# A search over the strain along [110] under uniaxial stress for a wanted transverse strain of SiGeO4 (I4_1md)

The question here is which strain along [110] under uniaxial stress gives SiGeO4 (I4_1md) a transverse strain of -0.31 %, to within 0.03 %. Calculations with MACE-MPA-0, run in MACE 0.3.16, are used to answer it. We can perform runs at -1, -0.5, +0.5 and +1 %, but at no other settings.

A first calculation at -1 % returns 0.29 %.

Because a crystal that is stretched in one direction usually shrinks across it, a result that is too high tells us which side to search next. The protocol takes -0.5 % and obtains 0.15 %.

A straight line through the last two runs reaches the target at about +1.14 %. The nearest available setting is +1 %, which gives -0.29 %.

The result lies close enough to the target of -0.31 %, and the search stops after three runs.